This page records a search among 13 crystals with the rock-salt structure for a Young's modulus of 132 GPa (tolerance 7 GPa). Calculations were done one by one with r2SCAN in VASP. I collected the mean nearest-neighbour distance of the candidates from earlier calculations in this table:

```
candidate  mean nearest-neighbour distance (Å)
HgSe                                     2.875
SnSb                                     3.067
EuTe                                     3.269
CsI                                      3.896
CeO                                      2.482
BaTe                                     3.543
LaAs                                     3.099
CaO                                      2.403
LiF                                      1.994
SrSe                                     3.140
CsF                                      3.007
YP                                       2.841
LuS                                      2.687
```

Among crystals with the rock-salt structure, a larger mean nearest-neighbour distance has mostly gone with a lower Young's modulus in earlier results, so I let that guide which candidate to try. For CaO, the first one I calculated, the Young's modulus is 200 GPa. That is too high, so next is a crystal with a larger mean nearest-neighbour distance: HgSe, with 2.875 Å. It gives 51 GPa. Drawing a straight line through the last two results points to a mean nearest-neighbour distance near 2.618 Å. I ran LuS, with 2.687 Å, and got 130 GPa. This is the crystal I was looking for, so the search ends here.